Among crystals that contain aluminium: finding a crystal with a given minimum direct gap

The question was which of 12 crystals that contain aluminium had a minimum direct gap of 1.02 eV, within 0.10 eV. We calculated the minimum direct gap one candidate at a time, with PBEsol+D3 in GPAW. A prior relaxation with PBE supplied the crystal structures. The mean atomic mass was already known for every candidate. It is listed below.

| candidate | structure | mean atomic mass (u) |
|---|---|---|
| Zn2Al2GaInO8 | Pm | 36 |
| AlIn2N3 | I-4m2 | 50 |
| GaAlAs2 | P-4m2 | 62 |
| AlGa5N6 | P3m1 | 38 |
| Al2GaInCd2O8 | Pm | 42 |
| Mg2Al3GaO8 | C2/m | 23 |
| AlGaO3 | R32 | 29 |
| Al2InN3 | P-3m1 | 35 |
| GaAlAs2 | P3m1 | 62 |
| GaAlN2 | P3m1 | 31 |
| GaAlSb2 | P3m1 | 85 |
| AlIn2P3 | I-4m2 | 58 |

Earlier results for crystals that contain aluminium showed a pattern. Those with a higher mean atomic mass mostly had a smaller minimum direct gap. This guided the choice.

1. We started with Mg2Al3GaO8. It gave 3.69 eV.
2. Above the target. A crystal with a higher mean atomic mass was needed. We took GaAlAs2 (P3m1) (62 u), which gave 0.65 eV.
3. The linear estimate gave a mean atomic mass of about 57 u. AlIn2P3, at 58 u, was the nearest candidate left. Its result was 1.06 eV.

This crystal met the target of 1.02 eV. The search ended.